The search asks which of 14 crystals of space group P-6 has an elastic constant C11 of 89 GPa, within 20 GPa. The elastic constant C11 is calculated with PET-MAD-S 1.6 in UPET, one candidate at a time.

For each candidate, the volume per atom is already available from earlier calculations and is collected in the table that follows.

```
candidate,volume per atom (Å³)
TaNb2V3N6,10.54
La2Br3Cl3,29.01
ZrTaN2,12.11
Ge3Sn3N8,14.33
Pd6Si2Ge,14.42
TaNbVN3,10.75
Ge3Sn3P8,26.45
TaVC2,10.89
NbVN2,10.54
Ca3Ag3BiP2,21.99
La2Br3F3,21.99
Ta2NbN3,11.50
ZrWN2,11.77
HfWN2,11.55
```

Among crystals of space group P-6, earlier results indicate that a larger volume per atom mostly goes with a lower elastic constant C11, so the search was steered by the volume per atom of each candidate.

For TaNbVN3, the first crystal tried, the result is 463 GPa. Being above the target, this calls for a larger volume per atom. The next candidate is therefore Ca3Ag3BiP2, whose volume per atom of 21.99 Å³ leads to 102 GPa. With this the search ended, since this crystal meets the target of 89 GPa, after two runs in total.